## Finding the pressure that gives ScTaO4 (Cmc2_1) a chosen minimum direct gap

This example asks at which pressure the minimum direct gap of ScTaO4 (Cmc2_1) equals 3.70 eV, to within 0.03 eV. We answer it by calculations in GPAW with PBEsol. Calculations are available only at the following settings: 0, 3, 6 and 12 GPa.

The search begins at 0 GPa, where the result is 3.38 eV. Since the first run already sat at one end of the range of settings and its value was too low, the remaining candidates all lie on one side of it. Of these, 3 GPa comes next, and it gives 3.65 eV. The direction was right, but the step was too small. A run further on, at 6 GPa, gives 3.79 eV. Since 3 GPa and 6 GPa are adjacent settings and their results bracket 3.70 eV without either being close enough, no setting satisfies the target. The best we can do is 3 GPa, which gives 3.65 eV. A straight line through the two results crosses the target near 4.1 GPa.